Which strain along [010] under uniaxial stress gives MgZn2CdO4 (Cm) a mean nearest-neighbour distance of 1.9982 Å, within 0.0005 Å? Runs with PBEsol in VASP settle this. The available settings are -3, -1.5, 0, +1.5 and +3 %. Runs cannot be performed anywhere else.

The first run, at -3 %, gives 1.9887 Å. At present the value is too low. It is known that stretching a crystal usually moves its atoms apart, so the search moves to -1.5 %. This gives 1.9913 Å. A straight line through the last two runs reaches the target at about +2.5 %. The nearest available setting is +3 %, which gives 1.9981 Å. That is close enough to the target, so we stop here.